**Searching films with (11-20) faces for a target ionisation energy**

Which of 12 films with (11-20) faces has an ionisation energy of 5.49 eV, within 0.09 eV? We calculate the ionisation energy one candidate at a time with revTPSS in VASP. Before these calculations, the crystal structures were relaxed with PBEsol. Known values of the band gap, taken from earlier calculations, are given for all candidates in the table.

| candidate | crystal structure | film | band gap (eV) |
|---|---|---|---|
| Hg2SeS(11-20) | P3m1 | 8.5 Å | 0.985 |
| LiNbO3(11-20) | R3c | 10.3 Å | 3.186 |
| SnPbSe2(11-20) | R-3m | 8.5 Å | 0.862 |
| MgHgTeSe(11-20) | P3m1 | 8.9 Å | 1.464 |
| Zn3Cd2Se2S3(11-20) | R3m | 6.0 Å | 2.331 |
| PbS(11-20) | NiAs type | 8.1 Å | 0.952 |
| Cd2TeSe(11-20) | R3m | 8.9 Å | 1.544 |
| In3AsP2(11-20) | P3m1 | 8.4 Å | 1.274 |
| Ga5As4P(11-20) | R3m | 7.9 Å | 0.993 |
| Sn2TeSe(11-20) | R-3m | 4.3 Å | 1.128 |
| Mg2BrCl3(11-20) | P-6m2 | 10.8 Å | 3.439 |
| AlBP2(11-20) | R3m | 5.3 Å | 0.632 |

Among films with (11-20) faces, a larger band gap has mostly gone with a higher ionisation energy in earlier results, and the search uses this as a guide.

Starting from Sn2TeSe(11-20), the calculated ionisation energy is 4.79 eV. Since the result falls short, the next pick has a larger band gap: Cd2TeSe(11-20) at 1.544 eV, yielding 5.52 eV. This crystal is the one sought, so the search ends after two runs.